## Which biaxial strain in the (001) plane gives TiNiSi2 (P4/mmm) the strain normal to the plane we want?

The task is to find the biaxial strain in the (001) plane at which TiNiSi2 (P4/mmm) has a strain normal to the plane of 0.958 %, within 0.200 %. I use PBE in VASP for the calculations. For this exercise, runs are possible at -2, -1, +1 and +2 % only.

The first calculation is at +2 %. It gives −1.655 %.
With the value too low, I look at what we know: a crystal that is stretched in a plane usually gets thinner across it. This points me to −1 %, and that run gives 0.845 %.
Close enough: the search finishes here, after two runs in total.